Screening crystals of three elements by maximum zone-centre phonon frequency without LO shift

The question is which of 12 crystals of three elements has a maximum zone-centre phonon frequency without LO shift of 1157.5 cm⁻¹, within 20.0 cm⁻¹. I calculated the maximum zone-centre phonon frequency without LO shift one candidate at a time with PBEsol in the unnamed code.

Earlier calculations give the mean nearest-neighbour distance of each candidate, listed in the table below.

\begin{tabular}{lr}
\hline
candidate & mean nearest-neighbour distance (Å) \\
\hline
GeCO4 (P2) & 1.4820 \\
Mo2BAs (P-6m2) & 2.3390 \\
LiSc2Ir (Heusler) & 2.7988 \\
PtRhMo2 (P4mm) & 2.6804 \\
TiCdN2 (P3m1) & 2.0771 \\
In2SnTe (I-42d) & 2.8224 \\
ScTiSi (P4/nmm) & 2.7049 \\
Sc6BN7 (C2/m) & 2.1112 \\
Ta2AsP (P-6m2) & 2.5384 \\
Ga2CuIr (P4/mmm) & 2.5822 \\
NbPtRh2 (P4/mmm) & 2.7312 \\
V2AlC (R-3m) & 2.1866 \\
\hline
\end{tabular}

Among crystals of three elements, a larger mean nearest-neighbour distance has mostly gone with a lower maximum zone-centre phonon frequency without LO shift in earlier results. I relied on that when picking candidates.

I started with NbPtRh2, which gives 213.1 cm⁻¹. The value is too low, so GeCO4 is tried next for its smaller mean nearest-neighbour distance of 1.4820 Å. It gives 1161.4 cm⁻¹. So this is the crystal I was looking for.